Among 9 films that contain oxygen, the one with a maximum atomic spin moment of 1.73 μB is to be found, to within 0.10 μB. The candidates are calculated one at a time in GPAW with PBEsol. The crystal structures used here had been relaxed beforehand with a different method, PBE.

The density of states near the Fermi level of each candidate is known from earlier calculations and is listed in the following table.

| candidate | crystal structure | film | DOS within 0.2 eV of the Fermi level (states/eV per atom) |
|---|---|---|---|
| VO2(100) | P4_2/mnm | 4.6 Å | 0.42 |
| Fe2NiO3(001) | – | 13 Å, Fe at the surface | 0.73 |
| MnO(110) | – | 9 Å, Mn at the surface | 0.58 |
| Ti3Nb3Se2O10(100) | – | 10 Å, Se at the surface | 0.54 |
| Mn2CdO3(110) | – | 9 Å, Cd at the surface | 0.56 |
| FeNiCuO3(001) | – | 13 Å, Cu at the surface | 0.54 |
| Ti3Nb3S2O10(100) | – | 10 Å, S at the surface | 0.52 |
| MgCu2O3(010) | Pmmn | 9.5 Å | 0.47 |
| TiRuO4(100) | Cmmm | 6.5 Å | 0.61 |

In earlier results for films that contain oxygen, crystals with a higher density of states near the Fermi level mostly showed a larger maximum atomic spin moment. Candidates are therefore picked with this trend in mind.

The search is started with MgCu2O3(010). Its maximum atomic spin moment comes out as 0.31 μB.

This result is too low, so a crystal with a higher density of states near the Fermi level is chosen next: Ti3Nb3Se2O10(100), whose density of states near the Fermi level is 0.54 states/eV per atom. It gives 0.49 μB.

The result lies below the target. For this reason TiRuO4(100) is taken next, as its density of states near the Fermi level is higher (0.61 states/eV per atom). A value of 1.03 μB is obtained.

The next candidate is chosen with a straight line through the last two results, which meets the target at a density of states near the Fermi level of about 0.70 states/eV per atom. This is closest to Fe2NiO3(001) (0.73 states/eV per atom), which gives 3.59 μB.

Here a search is seen to end without a result. The guiding rule and the values obtained so far suggest that the wanted density of states near the Fermi level lies between 0.61 states/eV per atom and 0.73 states/eV per atom. However, no remaining candidate has a density of states near the Fermi level in this window, so no further run is made. The closest value, 1.03 μB, belongs to TiRuO4(100).